**Share of Te replaced by S and the Young's modulus of ZnTe (zinc blende)**

This section asks one question. What share of Te replaced by S gives ZnTe (zinc blende) a Young's modulus of 64.61 GPa, within 1.00 GPa? Runs with PET-OMAD-S in UPET settle it. The calculations can be done at 0, 25, 50, 75 and 100 % only.

At 100 %, the first run yields 87.15 GPa. The search started from an extreme setting. That run gave a value that was too high. All remaining settings therefore lie on one side. The next choice was 75 %, which gave 76.14 GPa. The last two runs suggest, on a straight line, about 49 %. So the next run is at 50 %, the nearest setting. It gives 75.02 GPa. The step helped but was too small. Going on to 0 % gives 60.69 GPa. Drawing a straight line through the last two results gives about 14 %. The run at 25 %, the nearest setting, yields 64.15 GPa. This is close enough to the target of 64.61 GPa. The search stops here.